## Reaching a set product of resistivity and mean free path in TiC (rock salt) by varying the share of Ti replaced by Nb

Which share of Ti replaced by Nb puts the product of resistivity and mean free path of TiC (rock salt) at 7.0 ×10⁻¹⁶ Ω m², within 0.8 ×10⁻¹⁶ Ω m²? Calculations with PBEsol in VASP settle it. Runs are only available at 0, 33.3, 66.7 and 100 %.

Starting at 0 %: 23.9 ×10⁻¹⁶ Ω m². The value from the first run, at the edge of the available settings, is too high. That leaves one direction only, and 33.3 % gives 11.2 ×10⁻¹⁶ Ω m². Right direction, but not far enough, so next is 100 %: 7.1 ×10⁻¹⁶ Ω m². This is within the tolerance, and the search is done.

All runs, in the order they were made:

```
share replaced (%)  resistivity × mean free path (×10⁻¹⁶ Ω m²)
0                                                         23.9
33.3                                                      11.2
100                                                        7.1
```